To find which of 8 crystals of space group Pm comes within 0.030 mₑ of an effective hole mass of 1.317 mₑ, I ran r2SCAN in VASP for one candidate at a time. Before these calculations, the structures were relaxed with r2SCAN+rVV10, a different method. The band gap for each candidate, from earlier calculations:

```
candidate     band gap (eV)
CdSn5S6               0.726
Ge4TeSeS2             0.780
Mg2ZnGe3O6            1.387
SrPb3O4               2.224
W4TeSe4S3             1.053
Pb4Bi4Te5Se5          0.874
Ge3PbS4               1.083
W4Te3Se4S             1.000
```

For crystals of space group Pm, earlier results show a larger effective hole mass mostly in those with a larger band gap. The search follows this.

W4TeSe4S3 comes first. The calculation gives 0.879 mₑ.

The result is below the target, so I took Mg2ZnGe3O6, with a larger band gap of 1.387 eV. It gives 1.308 mₑ.

That meets the target of 1.317 mₑ, and the search stops after two runs.